Which of 14 crystals of three elements has a band gap of 1.2 eV, within 0.1 eV? Each candidate is calculated in turn. The calculations use G0W0@PBE in VASP 6.6.1. Before these calculations, the structures had been relaxed with r2SCAN+rVV10.

The table below gives the known mean atomic mass of each candidate.

<table>
<tr><th>candidate</th><th>structure</th><th>mean atomic mass (u)</th></tr>
<tr><td>GeSiC2</td><td>P-6m2</td><td>31.18</td></tr>
<tr><td>InBN2</td><td>P-62m</td><td>38.41</td></tr>
<tr><td>Mo2TeS3</td><td>P3m1</td><td>69.28</td></tr>
<tr><td>GeSnO2</td><td>P4mm</td><td>55.83</td></tr>
<tr><td>GaBN2</td><td>P-6m2</td><td>27.14</td></tr>
<tr><td>Ge4TeSe3</td><td>Pm</td><td>81.88</td></tr>
<tr><td>WMo3Se8</td><td>Pmm2</td><td>91.95</td></tr>
<tr><td>Sn2OF2</td><td>C2/m</td><td>58.28</td></tr>
<tr><td>Mo4Te7Se</td><td>Pm</td><td>113.00</td></tr>
<tr><td>Sn4Se3S</td><td>Pm</td><td>92.98</td></tr>
<tr><td>Pb2SeS</td><td>P4mm</td><td>131.36</td></tr>
<tr><td>GaBN2</td><td>P3m1</td><td>27.14</td></tr>
<tr><td>Ge2Bi2Te5</td><td>P-3m1</td><td>133.47</td></tr>
<tr><td>W4Te7Se</td><td>Pm</td><td>142.29</td></tr>
</table>

Earlier results cover crystals of three elements. In them, a smaller band gap usually accompanies a higher mean atomic mass. That trend guides which candidate comes next.

First candidate: Sn2OF2. The calculation gives 3.4 eV. That is too high. The next candidate has a higher mean atomic mass. It is W4Te7Se, with a mean atomic mass of 142.29 u. It gives 1.2 eV. With 1.2 eV, W4Te7Se is close enough to 1.2 eV. The search ends here.